# Adjusting biaxial strain in the (0001) plane to reach a target Fermi velocity in V2CO (R-3m)

Calculations at the PBE level in VASP are used here to find at which biaxial strain in the (0001) plane the Fermi velocity of V2CO (R-3m) equals 4.241 ×10⁵ m/s, within 0.030 ×10⁵ m/s. Before these calculations, all structures were relaxed with PBEsol. The available settings are -1, 0, +1 and +2 %, and runs at settings in between are not possible.

Starting at 0 %, the calculation gives 4.150 ×10⁵ m/s. That is too low, and one run does not show which way to go, so a second run follows at -1 %. It gives 4.253 ×10⁵ m/s. With this result inside the tolerance, no further runs are needed.